The goal here is to find the share of Sb replaced by As at which Al3GaIn2Sb6 (Cm) has a formation energy of −0.408 eV/atom, within 0.010 eV/atom. We answer this with r2SCAN, using GPAW. Keep in mind that the settings are fixed in advance. Only 0, 16.7, 66.7, 83.3 and 100 % can be used.

At 0 %, the first run gives a value of −0.252 eV/atom.

The first run used a setting at one end of the range, and its value came out too high. Only settings on one side remain, so the next run uses 16.7 %. It gives −0.288 eV/atom.

A linear estimate from the last two runs puts the target near 72 %. The nearest setting we can use is 66.7 %. It gives −0.411 eV/atom.

This is within the tolerance, so the search ends after three runs.